Screening crystals of space group R3m for a target value of the minimum direct gap

Among 8 crystals of space group R3m, one is sought whose minimum direct gap equals 0.221 eV within 0.050 eV. The candidates are calculated one after the other with PBE in FLEUR. The geometries used here come from a relaxation carried out beforehand with r2SCAN.

For each candidate, the already known mean atomic mass is listed below.

```json
[
  {"candidate": "KNbSe3", "mean atomic mass (u)": 73.8},
  {"candidate": "Si3Sn", "mean atomic mass (u)": 50.7},
  {"candidate": "CaZnO2", "mean atomic mass (u)": 34.4},
  {"candidate": "KNbO3", "mean atomic mass (u)": 36.0},
  {"candidate": "Cd2TeSe", "mean atomic mass (u)": 107.8},
  {"candidate": "GaBAs2", "mean atomic mass (u)": 57.6},
  {"candidate": "Zn2TeSe", "mean atomic mass (u)": 84.3},
  {"candidate": "BeHgS2", "mean atomic mass (u)": 68.4}
]
```

The choice is guided by earlier results for crystals of space group R3m: where the mean atomic mass is higher, the minimum direct gap mostly takes a smaller value.

The search begins with BeHgS2. Its minimum direct gap is calculated to be 0.853 eV. The value is too high. Taking Zn2TeSe next, whose mean atomic mass is 84.3 u and thus higher, gives 0.565 eV. The last two results suggest, by a linear estimate, a mean atomic mass of about 103.3 u. Cd2TeSe is closest among those left, at 107.8 u. It yields 0.208 eV. The result matches the target of 0.221 eV within the tolerance, so this crystal is the one looked for, found after three runs.